The question is at which biaxial strain in the (001) plane the maximum zone-centre phonon frequency without LO shift of Cu2B2SeS3 (C2) reaches 630.2 cm⁻¹, within 3.0 cm⁻¹. Calculations with r2SCAN in the unnamed code provide the answer. Only the settings -2, -1, 0, +1 and +2 % can be examined, as the runs are restricted to these values.

The first calculation, at 0 %, gives 642.9 cm⁻¹. This is too high, and a single run does not show in which direction to move, so a second calculation is made at +2 %. It gives 618.0 cm⁻¹. From the last two runs, a linear estimate puts the target at roughly +1.0 %. The closest setting that can be used is +1 %, where the value is 629.9 cm⁻¹. The target is thus reached at +1 %, where the calculation gives 629.9 cm⁻¹.